### Finding the biaxial strain in the plane normal to [111] that gives PbSe (rock salt) the right shortest interatomic distance

This search looks for the biaxial strain in the plane normal to [111] that brings the shortest interatomic distance of PbSe (rock salt) to 3.117 Å, to within 0.003 Å, using PBE in the unnamed plane-wave code. Runs are available at -3.89, -0.79, -0.55, 0, +0.67, +3.29 and +4.69 % and at no other settings.

The search begins at -0.79 %, where the result is 3.101 Å. So far the result is too low. Physics offers a guide here: stretching a crystal usually moves its atoms apart. Following that hint, the next run uses 0 % and yields 3.109 Å. On a linear estimate, the target lies at about +0.79 %. The nearest setting that can be used is +0.67 %, and it gives 3.116 Å. With that, the target of 3.117 Å is met within the tolerance, and three runs turned out to be enough.

The following table brings all of the runs together, keeping the order in which they were done.

| strain (%) | shortest distance (Å) |
|---|---|
| -0.79 | 3.101 |
| 0 | 3.109 |
| 0.67 | 3.116 |